# Screening crystals of space group R-3 for a given mean nearest-neighbour distance

Which of these 11 crystals of space group R-3 comes to a mean nearest-neighbour distance of 1.68 Å, within 0.01 Å? Each is calculated in turn with PW91 using SIESTA. The table below gives the known mean atomic mass of every candidate.

| candidate | mean atomic mass (u) |
|---|---|
| Ba2LaTaO6 | 69.1 |
| LaTaPb2O6 | 83.0 |
| LaMg2TaO6 | 46.4 |
| LiNbO3 | 29.6 |
| Li2TaNbO6 | 38.4 |
| LiMnPO4 | 22.4 |
| CsBrF6 | 40.9 |
| CsNbF6 | 42.5 |
| MgSiO3 | 20.1 |
| CsSbF6 | 46.1 |
| LaTaSn2O6 | 65.3 |

Earlier results for crystals of space group R-3 show that those with a higher mean atomic mass mostly have a larger mean nearest-neighbour distance. This guides the choice among the candidates.

1. First comes CsSbF6, whose mean nearest-neighbour distance is 2.10 Å.
2. Since the value exceeds the target, LiMnPO4 follows, with a lower mean atomic mass of 22.4 u. It yields 1.68 Å.

With a value this close to the target of 1.68 Å, this crystal is the answer, found after two runs.